### Searching among crystals of space group P-6m2 that contain oxygen for a chosen density of states near the Fermi level

A density of states near the Fermi level of 0.21 states/eV per atom, within 0.02 states/eV per atom, is the target. The 10 candidates are crystals of space group P-6m2 that contain oxygen, and each is calculated individually with PBEsol in the unnamed code.

The candidates are listed below together with their mean nearest-neighbour distance. Each value is taken from earlier calculations.

```
candidate,mean nearest-neighbour distance (Å)
TaVCO,2.043
In2CdGeO6,1.991
Y2MnCrO6,1.986
Y2CrCoO6,1.966
Y2AlCoO6,1.937
In2CdSnO6,2.074
Y2MnFeO6,1.971
Y2MnCoO6,1.955
Y2CoNiO6,1.934
HfIn2CdO6,2.072
```

Within crystals of space group P-6m2 that contain oxygen, earlier results show a trend. Those whose mean nearest-neighbour distance is larger mostly have a density of states near the Fermi level that is lower. This trend guides which candidate is taken next. The first candidate, In2CdGeO6, gives 0.08 states/eV per atom. A result that is too low calls for a smaller mean nearest-neighbour distance. The candidate Y2CrCoO6 has 1.966 Å. It yields 0.63 states/eV per atom. A straight line through the last two points indicates a mean nearest-neighbour distance of about 1.985 Å, and Y2MnCrO6, whose mean nearest-neighbour distance of 1.986 Å is the nearest among the rest, returns 0.25 states/eV per atom. The three runs did not yield a crystal that meets the target of 0.21 states/eV per atom. On the basis of the results and the search rule, such a crystal would have a mean nearest-neighbour distance between 1.986 Å and 1.991 Å. There is no remaining candidate in that range. The closest value obtained was 0.25 states/eV per atom, for Y2MnCrO6.